Calculations with PET-OMAD-S in UPET are used to search 10 crystals that contain palladium for one with a density of 6.4 g/cm³, within 0.3 g/cm³. Only one candidate is calculated at a time. For all candidates, the mean atomic mass is known in advance. The values are as follows.

| candidate | mean atomic mass (u) |
|---|---|
| La2ZnPd2Sn (Pc) | 112 |
| LiMg2Pd (Heusler) | 40 |
| PdPtSiGe (Pm) | 101 |
| In2PdSi2 (P-3m1) | 78 |
| HfPd2PtGe2 (P2/m) | 122 |
| Ag2AuPd2 (Aea2) | 125 |
| AuPd (R-3m) | 152 |
| InCuAgPd (P3m1) | 98 |
| ZnPd (P4/mmm) | 86 |
| LuPd (CsCl type) | 141 |

The selection is guided by earlier results for crystals that contain palladium, in which a higher mean atomic mass mostly accompanies a higher density. The first candidate is LuPd, and its density is found to be 11.9 g/cm³. A value above the target calls for a crystal with a lower mean atomic mass. The choice falls on ZnPd (86 u), which yields 10.4 g/cm³. This is too high, so a crystal with a lower mean atomic mass is taken next: LiMg2Pd, whose mean atomic mass is 40 u. It gives 4.1 g/cm³. Since the result falls short of the target, the next candidate should have a higher mean atomic mass. In2PdSi2 is chosen (78 u), and 6.5 g/cm³ is obtained. This result is within the tolerance of the target, so the search among the crystals is complete.